Among 14 crystals that contain gallium, one with a mean nearest-neighbour distance of 2.5538 Å, within 0.0300 Å, is wanted. Calculations with PET-OMAD-S in UPET 0.3.1 treat one candidate at a time. The following table gives the known mean atomic mass of each candidate.

| candidate | structure | mean atomic mass (u) |
|---|---|---|
| GaIn3Sb3As | Amm2 | 106.80 |
| AlGa2InP4 | Cm | 50.64 |
| Ga4Sb3P | P-43m | 84.39 |
| GaIn2Te2Se | P3m1 | 105.59 |
| Ga3BSbP3 | Pmm2 | 54.33 |
| AlGa | C2/m | 48.35 |
| Al3Ga5As5P3 | P3m1 | 56.07 |
| ZnGa2Te4 | I-4 | 102.18 |
| NbGaTe2 | P-3m1 | 104.46 |
| Ga5Hg | P-6m2 | 91.53 |
| Ga2SbP | P-4m2 | 73.05 |
| Ga3Ru | P4_2/mnm | 77.56 |
| Ga3InO6 | Cm | 42.00 |
| Al2GaInSb2As2 | Fmm2 | 78.98 |

Earlier results for crystals that contain gallium show that those with a higher mean atomic mass mostly have a larger mean nearest-neighbour distance. This trend guides the choice of the next candidate.

The first candidate is GaIn3Sb3As. Its mean nearest-neighbour distance comes out as 2.6881 Å. The value lies above the target. A lower mean atomic mass is called for, and Ga5Hg, at 91.53 u, gives 2.9282 Å. Against the rule of thumb, Ga5Hg lies further from the target than before. The mean atomic mass is therefore not the only influence. The search goes on. The next candidate, Al3Ga5As5P3, has a lower mean atomic mass of 56.07 u, since the last result was too high. It gives 2.4059 Å. The straight line through the previous two results points to a mean atomic mass of about 66.11 u. The nearest candidate left is Ga2SbP, whose mean atomic mass is 73.05 u. The result is 2.4559 Å. The value lies below the target. A higher mean atomic mass is called for, and Al2GaInSb2As2, at 78.98 u, gives 2.5443 Å. The tolerance is satisfied. The search ends with this crystal.